Search for a specified band gap in crystals of space group P3m1 that contain sulfur

Which of 11 crystals of space group P3m1 that contain sulfur has a band gap of 0.67 eV, within 0.04 eV? We answer this by calculating the band gap of one candidate after another with PW91 in SIESTA 5.4.2. Earlier calculations give the mean nearest-neighbour distance for every candidate, as listed in the following table.

```
candidate  mean nearest-neighbour distance (Å)
MgCdTeS                                   2.59
Cd6SeS5                                   2.56
Mg3TeSeS                                  2.59
Cd8SeS7                                   2.56
Zn6SeS5                                   2.36
Zn8SeS7                                   2.36
ZnHgS2                                    2.41
CdZnS2                                    2.42
Zn2SeS                                    2.39
ZnCdSeS                                   2.46
Mg4As2S                                   2.50
```

Among crystals of space group P3m1 that contain sulfur, a larger mean nearest-neighbour distance mostly goes with a smaller band gap, according to earlier results. The search uses this trend.

The first candidate is Zn6SeS5, with a calculated band gap of 1.74 eV. Being above the target, the result calls for a larger mean nearest-neighbour distance. The next candidate, Cd6SeS5 at 2.56 Å, gives 0.86 eV. Since the result exceeds the target, the next candidate has a larger mean nearest-neighbour distance. This is MgCdTeS (2.59 Å), which gives 0.66 eV. This crystal meets the target, and no further candidates are examined.